For Nb5P6 (P6_3/mcm) we search for the biaxial strain in the (0001) plane that gives a volume per atom of 16.101 Å³ within 0.030 Å³. Each run is a PBEsol calculation in Quantum ESPRESSO. The setup allows runs at -1.5, -0.75, 0, +0.75 and +1.5 % and at nothing in between.

At +0.75 % the result is 16.539 Å³. The current result is too high. It helps to recall that stretching a crystal usually gives it more volume. Following that, we moved to −0.75 %, with a result of 16.251 Å³. Drawing a straight line through the last two points puts the target near −1.53 %. So we go to −1.5 %, which gives 16.107 Å³. That meets the target of 16.101 Å³ within the tolerance, so no further runs are needed.

The runs described above are listed below in the order in which they were made.

| strain (%) | volume per atom (Å³) |
|---|---|
| 0.75 | 16.539 |
| −0.75 | 16.251 |
| −1.5 | 16.107 |